**Which of the crystals of two elements has the wanted volume per atom**

We search 11 crystals of two elements for a volume per atom of 8.90 Å³, allowing 0.70 Å³. The candidates are calculated one after another with PBE, using GPAW. The mean atomic mass of every candidate is already known and is listed below.

| candidate | structure | mean atomic mass (u) |
|---|---|---|
| FeAs | Pnma | 65 |
| Si5C3 | C2/c | 22 |
| Ni3Se4 | C2/m | 70 |
| Y2Se3 | R-3c | 83 |
| MgCd3 | P-6m2 | 90 |
| Ba2N | R-3m | 96 |
| NaAg2 | cubic Laves | 80 |
| Co2Ge | P6_3/mmc | 63 |
| Ge5C | Imm2 | 63 |
| NiPt | R-3m | 127 |
| LaB12 | Fm-3m | 21 |

For crystals of two elements, earlier results show that mean atomic mass and volume per atom mostly rise together: a higher mean atomic mass usually means a larger volume per atom. The choice follows from this. The first candidate is NiPt, with a volume per atom of 13.57 Å³. Since the value is too high, we choose Ba2N, whose mean atomic mass is lower, at 96 u. Its result is 35.93 Å³. The result for Ba2N moved away from the target, against the rule of thumb, so the mean atomic mass is not all that counts. The search continues. To bring the value down, we pick a crystal whose mean atomic mass is lower: LaB12, at 21 u. The result is 8.51 Å³. Its value matches the target of 8.90 Å³ within the tolerance, and the search stops after three runs.